The question was which of 11 crystals that contain iodine had an effective electron mass of 0.397 mₑ, within 0.020 mₑ. We calculated the effective electron mass one candidate at a time, with LDA in SIESTA. Here is the minimum direct gap for each candidate, as known from earlier calculations.

```
candidate   structure  minimum direct gap (eV)
Ca2PI            P3m1                      2.1
Li3Ag3I5Br       P3m1                      1.5
NaTlI2         P4/mmm                      2.2
Be2PI            P3m1                      3.0
Ag2ICl           P3m1                      0.8
Mg2PI            P3m1                      1.2
InTlI2         P4/mmm                      1.2
CaMgAsI          Pmm2                      1.4
Ca2SbI           P3m1                      2.0
ScGeSe2I        I-4m2                      0.8
MgScS2I         I-4m2                      2.0
```

Among crystals that contain iodine, earlier results showed a larger minimum direct gap mostly going with a larger effective electron mass, and that guided which candidate we picked.

The first candidate was MgScS2I, and its effective electron mass came out as 0.893 mₑ.

That was too high, so the next crystal had a smaller minimum direct gap. It was Ag2ICl, with 0.8 eV, and it gave 0.206 mₑ.

The value was too low. Next came CaMgAsI, a crystal with a larger minimum direct gap (1.4 eV), and it gave 0.200 mₑ.

For CaMgAsI the value went the wrong way, which showed that minimum direct gap did not tell the whole story. The search continued. With the result below the target, we chose Li3Ag3I5Br, which had a larger minimum direct gap at 1.5 eV, and got 0.402 mₑ.

That result met the target, and we were done after four runs.